Locating a wanted band gap among crystals that contain potassium

Which of 11 crystals that contain potassium reaches a band gap of 2.15 eV, within 0.20 eV? To answer this, the band gap is calculated with HSE06 in VASP, one candidate after another. Structural relaxation had been performed earlier with PBEsol, and the resulting crystal structures were used as they were.

The mean atomic mass of each candidate is already known and is listed in the table below.

\begin{tabular}{lr}
\hline
candidate & mean atomic mass (u) \\
\hline
KLaHfTiO6 (Pmm2) & 50.04 \\
KLiTaNbO6 (R3) & 41.59 \\
K4ZrHfF12 (C2) & 36.34 \\
KZnF3 (cubic perovskite) & 32.29 \\
KZnSb (P4/nmm) & 75.41 \\
CsKInAgBr6 (F-43m) & 87.41 \\
K4Mg4Sb3As (I4mm) & 57.82 \\
K6SeS2 (I4/mmm) & 41.96 \\
KHS (P2\_1/m) & 24.06 \\
KVF3 (cubic perovskite) & 29.41 \\
K5NaSe3 (P-62m) & 50.60 \\
\hline
\end{tabular}

Among crystals that contain potassium, a higher mean atomic mass has mostly gone together with a smaller band gap in earlier results, which provides a guide for the search.

The first candidate is K4ZrHfF12, and its band gap is calculated to be 8.21 eV.

Since this is too high, a crystal with a higher mean atomic mass is taken next: CsKInAgBr6, with a mean atomic mass of 87.41 u, which gives 1.16 eV.

Drawing a straight line through the two most recent results places the target near a mean atomic mass of 80.24 u, so KZnSb, the closest of those left at 75.41 u, is calculated next and yields 0.00 eV.

The outcome for KZnSb goes against the rule of thumb, since it lies further from the target, and so the mean atomic mass cannot be all that matters. The search carries on. With the value too low, the next choice is K4Mg4Sb3As, which has a lower mean atomic mass of 57.82 u and gives 1.96 eV.

This is accordingly the crystal that the search set out to find.